For CeO2 (fluorite), the share of Ce replaced by Zr giving a mean nearest-neighbour distance of 2.309 Å (within 0.020 Å) is determined by PBEsol calculations in the unnamed plane-wave code. The available settings are limited to 0, 25, 75 and 100 %.

The first run, at 25 %, gives 2.261 Å. The result falls short of the target, but one run cannot show the direction. A second run, at 75 %, yields 2.217 Å. The result moved away from the target, so the next run is at 0 %, on the other side, giving 2.337 Å. No available setting reaches the target of 2.309 Å within tolerance. The results for the neighbouring settings 0 % and 25 % bracket it, but neither is close enough. The closest is 0 %, with 2.337 Å, and a straight line between the two results reaches the target at about 9 %.

All runs so far, in chronological order:

```
share replaced (%)  mean nearest-neighbour distance (Å)
25                                                2.261
75                                                2.217
0                                                 2.337
```